Selection of crystals that contain iridium by Fermi velocity

Which of 9 crystals that contain iridium has a Fermi velocity of 4.12 ×10⁵ m/s, within 0.10 ×10⁵ m/s? The Fermi velocity is calculated for one candidate at a time with LDA in SIESTA 5.4.2. Earlier calculations provide the volume per atom for every candidate, as shown below.

```
candidate	structure	volume per atom (Å³)
CoCuRhIr	P3m1	12.340
CdCoIrSi	P4mm	13.189
IrRu3	Pmm2	13.299
TaAlIr2	P4/mmm	14.170
ZrIr3	Cu3Au type	14.941
CuIrMo2	Pmm2	13.740
PdIr3	Cu3Au type	13.909
TiAlIr2	P4/mmm	13.875
IrSi	CsCl type	13.095
```

The choice is guided by earlier results for crystals that contain iridium, in which the Fermi velocity is mostly higher where the volume per atom is larger.

The first candidate, CoCuRhIr, gives a Fermi velocity of 3.08 ×10⁵ m/s. Since the value is too low, IrSi follows, with its larger volume per atom of 13.095 Å³. The result is 3.25 ×10⁵ m/s. Too low, so the search turns to a larger volume per atom, choosing CuIrMo2 (13.740 Å³), which gives 4.09 ×10⁵ m/s. This crystal meets the criterion, and the search concludes after three runs.